### Biaxial strain in the (0001) plane as a control on the mean nearest-neighbour distance of Sc2CS (P3m1)

This search targets a mean nearest-neighbour distance of 2.2128 Å, within 0.0006 Å, for Sc2CS (P3m1). The variable is the biaxial strain in the (0001) plane, and PBE calculations in VASP supply each value. Only the settings -2.25, -1.5, -0.75 and 0 % enter the calculations, so the answer must come from among them.

The search starts at 0 %, where the result is 2.2140 Å.
The current result is too high, and stretching a crystal usually moves its atoms apart. The next run therefore uses -1.5 % and yields 2.2081 Å.
The target lies between the results at -1.5 % and 0 %, so the next run is at -0.75 %, between them. It gives 2.2111 Å.
Neither -0.75 % nor 0 % brings the result within the tolerance, although the target of 2.2128 Å lies between their values. The search therefore reports 0 % as the closest, with 2.2140 Å, and estimates from a straight line between the two that the target lies at about -0.31 %.